For GeSb2Te4 (single layer), we look for the biaxial strain in its plane that brings the mean nearest-neighbour distance to 3.0100 Å, to within 0.0020 Å, using PBE calculations in VASP 6.6.1. Runs can be done only at -2, -1, 0, +1 and +2 %, and at no other settings.

Run one is at 0 % and comes out at 2.9877 Å. So far the result is too low, and stretching a crystal usually moves its atoms apart. That points to +2 %, and the run there gives 3.0090 Å. That is within tolerance of the target, so the search stops here after two runs.